From a set of 13 films with (010) faces, a crystal with an electron affinity of 4.90 eV, allowing a deviation of 0.10 eV, is to be found. Each candidate is calculated individually in GPAW 26.7.0 at the PBEsol level. The crystal structures used here had been relaxed beforehand with PBE.

For each candidate, the band gap obtained in earlier calculations is shown below.

```
candidate             crystal structure                    film  band gap (eV)
AlGa3AsP3(010)                       Cm                   5.9 Å          0.445
Ta2O5(010)                         Pmmn                  13.1 Å          0.810
AlBN2(010)                           Cm                   8.2 Å          2.054
Si2N2O(010)                      Cmc2_1                  11.1 Å          3.080
Zr2HfO6(010)                          –  8 Å, Hf at the surface          2.146
GaIn2Sb2As(010)                      Cm                   9.0 Å          0.853
Cd4Te3Se(010)                        Cm                  11.5 Å          1.296
Zn2Cd2Hg2Te3Se3(010)                  –  9 Å, Se at the surface          0.849
ZnCdHgTe3(010)                        –  9 Å, Te at the surface          1.093
Ge2Sb2Te5(010)                       Cm                  12.2 Å          0.525
Al2AsP(010)                          Cm                   6.0 Å          0.300
HfO2(010)                        P2_1/c                  10.4 Å          1.986
SiO2(010)                        Pna2_1                  10.7 Å          3.994
```

The choice of candidates is guided by earlier results for films with (010) faces, in which a larger band gap mostly goes with a smaller electron affinity.

The search starts with AlBN2(010), which gives 2.76 eV.

The last result falls short of the target. A candidate with a smaller band gap is therefore calculated: Al2AsP(010) (0.300 eV), which yields 5.16 eV.

Drawing a straight line through the last two points, the target should sit near a band gap of 0.490 eV. Ge2Sb2Te5(010) is nearest among those left, with 0.525 eV, and comes out at 3.99 eV.

A linear estimate from the last two results places the target near a band gap of 0.350 eV. The closest remaining candidate is AlGa3AsP3(010), at 0.445 eV, which yields 4.94 eV.

The search ends here, since this crystal reaches the target of 4.90 eV within the tolerance after four runs.